## Screening crystals that contain zinc for a target band gap

Which of 10 crystals that contain zinc has a band gap of 2.71 eV, within 0.10 eV? The candidates were calculated one at a time with r2SCAN in VASP 6.6.1 to answer this. Previous calculations supply the formation energy for all candidates, listed in the table that follows.

\begin{tabular}{lrr}
\hline
candidate & structure & formation energy (eV/atom) \\
\hline
Zn2AsBr & R-3m & -0.36 \\
RbZn2BH2O3 & R32 & -1.47 \\
Mg2Zn2SiSnO8 & C2/m & -2.30 \\
Zn2AlIn3O8 & R-3m & -2.02 \\
ZnCd5Te6 & C2/m & -0.37 \\
Zn2Cu4GeSnSe8 & Amm2 & -0.45 \\
ThLaZn4 & Pmma & -0.34 \\
Zn3CdTe2Se2 & Cmm2 & -0.66 \\
Mg2ZnCd2Hg3Te8 & Cm & -0.54 \\
Mg5ZnAl4N8 & P1 & -1.10 \\
\hline
\end{tabular}

The choice of candidates was guided by a trend seen earlier for crystals that contain zinc: where the formation energy is higher, the band gap is mostly smaller.

For ZnCd5Te6, the first candidate, the calculated band gap is 0.00 eV.

As the result falls short of the target, RbZn2BH2O3, with a lower formation energy of -1.47 eV/atom, is calculated next and gives 4.70 eV.

Drawing a straight line through the last two points gives a formation energy of roughly -1.00 eV/atom for the target, and the nearest remaining candidate, Mg5ZnAl4N8 (-1.10 eV/atom), yields 3.05 eV.

The value is too high, which points to a crystal with a higher formation energy, and Zn3CdTe2Se2, whose formation energy is -0.66 eV/atom, yields 1.23 eV.

Taken together, the results so far and the rule guiding the search place the sought crystal at a formation energy between -1.10 eV/atom and -0.66 eV/atom. None of the untried candidates falls in that interval, so the search ends here without a match. The nearest result was that of Mg5ZnAl4N8, at 3.05 eV.